Searching over pressure for a target density in AgAu4Pd (P-6m2)

For AgAu4Pd (P-6m2) I wanted the pressure at which the density reaches 16.320 g/cm³, within 0.050 g/cm³. I searched for it with PBEsol calculations in GPAW. The settings are limited to 0, 3, 6, 9 and 12 GPa, so any run has to use one of them.

The search began at 12 GPa, with a result of 17.387 g/cm³. At this point the result was too high. It is known that pressure raises the density, and that told me which side to search on. The next setting was 6 GPa, with a result of 16.895 g/cm³. A straight line through the last two runs reaches the target at about -1.0 GPa. The nearest setting available is 0 GPa, and it gave 16.327 g/cm³. Since this lies within the tolerance, no further runs were needed. The search took three runs in total.